## Screening crystals of three elements for a crystal with a given elastic constant C44

Among 12 crystals of three elements, we look for one with an elastic constant C44 of 14.02 GPa, to within 2.00 GPa. Calculations use PET-MAD-S 1.6 in UPET, one candidate per run.

The candidates and their mean nearest-neighbour distance, as found in earlier calculations, are these:

<table>
<tr><th>candidate</th><th>structure</th><th>mean nearest-neighbour distance (Å)</th></tr>
<tr><td>Ca3AsI3</td><td>Pm-3m</td><td>3.1125</td></tr>
<tr><td>Ge3SeS2</td><td>P-3m1</td><td>2.7353</td></tr>
<tr><td>Cu3SeS2</td><td>P3m1</td><td>2.2595</td></tr>
<tr><td>La2Se2S</td><td>P-6m2</td><td>2.9165</td></tr>
<tr><td>Si4Ge5C</td><td>R3m</td><td>2.2685</td></tr>
<tr><td>AlCuTe2</td><td>R-3m</td><td>2.8229</td></tr>
<tr><td>TaNbSi2</td><td>P4/mmm</td><td>2.5559</td></tr>
<tr><td>GaIn2Sb3</td><td>I-4m2</td><td>2.7549</td></tr>
<tr><td>BaPtSn</td><td>P2_13</td><td>2.8216</td></tr>
<tr><td>In4AsP3</td><td>P3m1</td><td>2.5677</td></tr>
<tr><td>Si4Ge5Sn</td><td>I-4</td><td>2.4255</td></tr>
<tr><td>AlAuSn2</td><td>P-3m1</td><td>2.7649</td></tr>
</table>

For crystals of three elements, earlier results show that the elastic constant C44 is mostly lower where the mean nearest-neighbour distance is larger. We let this guide the search.

1. The calculation for Si4Ge5Sn, our first candidate, gives an elastic constant C44 of 52.62 GPa.
2. The value is above the target. A larger mean nearest-neighbour distance is therefore sought, and Ca3AsI3 (3.1125 Å) is calculated next, giving 15.00 GPa.

That matches the target within the tolerance. This crystal is the one we were looking for.